We search 14 films that contain aluminium for one with an ionisation energy of 5.14 eV (to within 0.04 eV), calculating candidates one by one with rSCAN in GPAW 26.7.0. The crystal structures were relaxed beforehand with PBE. For each candidate, the band gap is already known from earlier calculations:

| candidate | crystal structure | film | band gap (eV) |
|---|---|---|---|
| AlBN2(11-20) | R3m | 8.6 Å | 2.973 |
| AlGaSbP(11-20) | R3m | 8.3 Å | 1.221 |
| Al3SbAsP(11-20) | P3m1 | 8.2 Å | 1.179 |
| Al2GaAs2P(100) | I-4m2 | 8.0 Å | 1.427 |
| Al2Rh4S9(0001) | – | 8 Å, Al at the surface | 1.055 |
| AlN(11-20) | – | 11 Å, Al at the surface | 3.463 |
| AlP(11-20) | wurtzite | 11.7 Å | 2.195 |
| AlGaAsN(11-20) | P3m1 | 7.2 Å | 0.723 |
| AlB2SbP2(11-20) | P3m1 | 7.2 Å | 0.519 |
| Al5In2N7(11-20) | – | 11 Å, In at the surface | 1.571 |
| GaAlSb2(11-20) | R3m | 11.0 Å | 0.819 |
| AlGa2As3(100) | Imm2 | 4.1 Å | 2.012 |
| AlSb(110) | zinc blende | 17.6 Å | 0.934 |
| AlGa2P3(100) | Cmc2_1 | 5.8 Å | 1.463 |

Earlier results for films that contain aluminium show that those with a larger band gap mostly have a higher ionisation energy, which guides our choice among them.

We start with AlN(11-20), which gives 6.07 eV. The value is above the target. The next candidate should have a smaller band gap. Al5In2N7(11-20) has 1.571 eV, and it gives 5.28 eV. A linear estimate from the last two points suggests a band gap near 1.236 eV. Of those left, AlGaSbP(11-20), at 1.221 eV, comes closest and yields 5.32 eV. Against expectation, AlGaSbP(11-20) moved the result away from the target. The band gap is clearly only part of the picture, and we continue. To bring the value down, the search moves to a smaller band gap and takes AlSb(110) (0.934 eV), which gives 5.12 eV. This crystal is the one we were looking for, and the search ends here after four runs.